Search of films with (110) faces that contain tantalum for a given work function

Goal: among 11 films with (110) faces that contain tantalum, find one with a work function of 4.911 eV, within 0.050 eV. Work function is calculated one candidate at a time with r2SCAN in VASP.

Mean nearest-neighbour distance of the candidates, from earlier calculations:

```
candidate        crystal structure                     film  mean nearest-neighbour distance (Å)
TaVRu2(110)                 P4/mmm                    8.3 Å                                2.569
TaO2(110)                 I4_1/amd                    4.3 Å                                1.925
TaAs(110)                   I4_1md                    7.3 Å                                2.545
Ta2W2Mo3(110)                 C2/m                    4.4 Å                                2.520
Ta2Al3Ru5(110)                   –  11 Å, Ta at the surface                                2.587
TaNbRu2(110)                P4/mmm                   10.7 Å                                2.649
Ta2NbRu3(110)               P4/mmm                    8.6 Å                                2.625
TiTaSi2Ge2(110)               F222                    4.2 Å                                2.561
HfTaB2(110)                 P4/mmm                    7.0 Å                                2.311
Ta(110)                        bcc                    9.3 Å                                2.778
TiTaC2(110)                 P4/mmm                    6.6 Å                                2.147
```

For films with (110) faces that contain tantalum, a larger mean nearest-neighbour distance has mostly gone with a larger work function in earlier results. That trend steers the selection.

Run 1, TaAs(110): 4.206 eV.

The result is below target, so Ta(110), with a larger mean nearest-neighbour distance of 2.778 Å, is next. It gives 4.910 eV.

The result is close enough to 4.911 eV, so this crystal is the one. Search finished.